Here we search for the strain along [001] under uniaxial stress that gives BaSrTi2O6 (Amm2) a mean nearest-neighbour distance of 2.085 Å, to within 0.001 Å. The calculations are done with PET-MAD-S 1.6, using UPET. The settings available to us are limited to -1.5, -0.75, 0, +0.75 and +1.5 %, so the search has to stay within these values.

The first run, at 0 %, gives 2.080 Å. The result is lower than we want, but one run cannot tell us the direction to take. We therefore make a second run at -1.5 %, which gives 2.092 Å. If we draw a straight line through the last two results, it meets the target at roughly -0.62 %. We take the closest available setting, -0.75 %, and get 2.085 Å. Because this is within the tolerance, the search is finished after three runs.

Here is a summary of each run in this example, in the same order as they were carried out.

| strain (%) | mean nearest-neighbour distance (Å) |
|---|---|
| 0 | 2.080 |
| -1.5 | 2.092 |
| -0.75 | 2.085 |